Search over biaxial strain in the (0001) plane for WS2 (P6_3/mmc). Target effective hole mass: 0.546 mₑ within 0.005 mₑ. Each run is an MS2 calculation in GPAW. Structures come from an earlier relaxation with PBE+D3(BJ). Calculations can be done for 0, +1.2, +2.4 and +3.6 % and for no other settings.

First setting 0 %. The value comes out as 0.617 mₑ. An extreme setting was used for the first run. The value it gave was too high. The search can only move one way from there. +1.2 % came next. It gave 0.578 mₑ. By a straight line through the last two results, the target lies near +2.2 %. +2.4 % is the closest setting available. It yields 0.547 mₑ. This lies within the tolerance. The search ends.